Tuning the thickness of a film with (100) faces to reach a chosen work function for YScSb (P4/nmm)

For YScSb (P4/nmm), the question was which thickness of a film with (100) faces would bring the work function to 2.580 eV, within 0.020 eV. Runs with PBEsol in SIESTA were made to settle it. The calculations started from structures that had been relaxed with r2SCAN. The available settings were 4.3, 6.4, 8.6 and 10.7 Å, and no calculations were made between or beyond them.

The search started with a run at 8.6 Å, which gave 2.889 eV. As the first value was too high and its trend unknown, a second run was made at 6.4 Å, which gave 2.863 eV. Since the last step had not gone far enough, we continued to 4.3 Å, which gave 2.573 eV. This fell within the tolerance, so the search was complete after three runs.